Biaxial strain in the (010) plane needed to reach a target mean nearest-neighbour distance in TiNb5C3N3 (Cm)

For TiNb5C3N3 (Cm), the question is which biaxial strain in the (010) plane gives a mean nearest-neighbour distance of 2.159 Å, within 0.002 Å. Calculations with PBE, run in the unnamed code, are used to answer it. The data set covers the settings -2.4, -1.6, -0.8 and 0 % and no others.

The search starts at 0 %, and the value there is 2.175 Å. Because stretching a crystal usually moves its atoms apart, a result that is too high tells us which side to search on. The next run uses -1.6 % and gives 2.155 Å. With the target bracketed by the runs at -1.6 % and 0 %, the next setting is -0.8 %, between them. This gives 2.167 Å. Here the target falls in a gap. The results for the neighbouring settings -1.6 % and -0.8 % lie on either side of 2.159 Å, and neither is within the tolerance. The nearest is -1.6 %, which gives 2.155 Å. A linear estimate between the two places the target at roughly -1.33 %.